This search sought the share of Ge replaced by Pb giving ScTaGe4 (F222) a formation energy of 0.13 eV/atom, within 0.02 eV/atom. All runs used PBE with VASP 6.6.1. Runs were possible only at 0, 25, 50, 75 and 100 %.

At 100 %, the first run gave 0.20 eV/atom. The search opened at an extreme setting. The value there exceeded the target, so the next run moved inward to 75 %, which yielded 0.14 eV/atom. That met the target of 0.13 eV/atom within the tolerance, which closed the search.